For SiGe3O8 (P2), we search for the biaxial strain in the (100) plane that brings the minimum direct gap to 2.70 eV. A result within 0.02 eV counts as a match. The method is WC, and the program is SIESTA. Before these calculations, the structures had been relaxed with a different method, PBEsol. Only the following settings are possible for the runs: -2.25, -1.5, -0.75 and 0 %.

We begin with a run at 0 %. It gives 2.34 eV. The search started at one end of the range, and the result was too low. That leaves only the settings on one side. I chose -1.5 % for the next run. The result was 2.71 eV.

This is within the tolerance, and the search is finished. Between the runs, interpolation gives about -1.459 % for exactly 2.70 eV.